I looked for the biaxial strain in the (001) plane at which the volume per atom of Si3Ge3SnC (Pmm2) comes to 19.589 Å³, within 0.030 Å³, using GFN1-xTB in tblite. Runs are possible only at -3.6, -2.4, -1.2 and 0 %.

The first run, at -1.2 %, gives 19.837 Å³. The value so far is too high. Since stretching a crystal usually gives it more volume, the next run was -2.4 %, which gave 19.605 Å³. The result is within the tolerance. The search is finished after two runs.